## Matching a required Debye temperature within a set of crystals that contain nickel

The search is for a crystal among 13 crystals that contain nickel whose Debye temperature is 446 K within 7 K. Calculations with PET-OMat-S in UPET are done for one candidate at a time. From earlier calculations, mean nearest-neighbour distance is available for every candidate and is given in the table below.

\begin{tabular}{lrr}
\hline
candidate & structure & mean nearest-neighbour distance (Å) \\
\hline
Co2NiCu & P3m1 & 2.4536 \\
CoNiB2 & I-4m2 & 1.9367 \\
FeNi4Pd2 & C2/m & 2.5043 \\
AlIn3Co2Ni2 & I4mm & 2.6245 \\
In3CoNi2 & Cmmm & 2.6113 \\
Ni2CuRu & P-6m2 & 2.5332 \\
NiPt3Si4 & Pm & 2.3874 \\
CoNi2Pt3 & P4/mmm & 2.6395 \\
Fe2Ni4PtIr & Pmm2 & 2.5216 \\
FeCoNiCu & Pmm2 & 2.4775 \\
Al2NiAg & C2/m & 2.5571 \\
NiCuSn3 & P3m1 & 2.6950 \\
NiCuAgSn & Pmmm & 2.6895 \\
\hline
\end{tabular}

Among crystals that contain nickel, Debye temperature mostly falls as mean nearest-neighbour distance rises according to earlier results. This trend was used to pick the next candidate.

1. A first calculation for FeCoNiCu yields 414 K.
2. As the result is below the target, Co2NiCu was chosen next for its smaller mean nearest-neighbour distance (2.4536 Å). This gives 441 K.

For Co2NiCu, 441 K is obtained, close enough to 446 K, so the search ends after two runs.